This section identifies which of 12 crystals of four elements reaches a density of 15.6 g/cm³ to within 0.3 g/cm³. Each candidate is calculated in turn with PBEsol in SIESTA 5.4.2. The table below gives the known mean atomic mass for every candidate.

| candidate | structure | mean atomic mass (u) |
|---|---|---|
| In6CoCu2Au3 | P2/m | 122.15 |
| HfTiTa2Si4 | Pmm2 | 87.57 |
| ZnCr6GeC2 | P4/mmm | 47.40 |
| SiGe4SnN8 | Pm | 39.24 |
| NaSnBr2Cl | P4/mmm | 67.39 |
| AgPtW3Mo3 | Pmmm | 142.79 |
| TaAlNiRu | P4mm | 91.92 |
| Cs2CuAsBr6 | Fm-3m | 88.37 |
| LaPt2GeSn | Pmm2 | 144.08 |
| NaGa2CuO4 | P-6m2 | 36.25 |
| V2CdHgO7 | C2 | 47.90 |
| ZrHf2VO8 | C2/m | 52.26 |

For crystals of four elements, earlier results indicate that the density is mostly higher where the mean atomic mass is higher. This trend guides the search. The calculation begins with HfTiTa2Si4 and yields 9.2 g/cm³. Being below the target, the result calls for a higher mean atomic mass. The next candidate, AgPtW3Mo3 at 142.79 u, gives 15.4 g/cm³. With a result matching 15.6 g/cm³, this crystal is the one sought, identified after two runs.